## Sheets that contain selenium screened for a target band gap

We search 10 sheets that contain selenium for one whose band gap equals 1.036 eV within 0.060 eV. Each candidate requires a calculation with r2SCAN+D3(BJ), carried out in GPAW 26.7.0. Earlier calculations give the mean nearest-neighbour distance for each candidate, as shown below.

| candidate | form | mean nearest-neighbour distance (Å) |
|---|---|---|
| TaPtTe2Se2 | 2 layers | 2.5822 |
| BiSbSe3 | turned 180°, Se over Sb | 2.8538 |
| InSe | single layer | 2.6469 |
| Ga6TeSe5 | single layer | 2.4605 |
| Hf2SeS3 | 3 layers | 2.5595 |
| Ga4TeSeS2 | 2 layers | 2.4279 |
| Bi2Te2Se | parallel, Te over Se | 3.0136 |
| HfSeS | turned 180°, Se over Hf | 2.5848 |
| SnSe2 | 2 layers | 2.7095 |
| Ga3InSe4 | 2 layers | 2.4755 |

The choice is guided by earlier results for sheets that contain selenium, which show that those with a larger mean nearest-neighbour distance mostly have a smaller band gap.

The search opens with Hf2SeS3. Its band gap is 1.212 eV. Since the value lies above the target, HfSeS follows, with its larger mean nearest-neighbour distance of 2.5848 Å. It yields 1.127 eV. This is too high, so a crystal with a larger mean nearest-neighbour distance is chosen next: InSe, with a mean nearest-neighbour distance of 2.6469 Å. It gives 2.064 eV. The calculation for InSe does not follow the rule of thumb, since it moved away from the target. The mean nearest-neighbour distance alone is therefore not decisive, and the search continues. Since the value lies above the target, BiSbSe3 follows, with its larger mean nearest-neighbour distance of 2.8538 Å. It yields 0.664 eV. Too low. We move to a smaller mean nearest-neighbour distance and take SnSe2, whose mean nearest-neighbour distance is 2.7095 Å. The result is 1.029 eV. The result falls within the tolerance, and the search among the crystals stops here after five runs.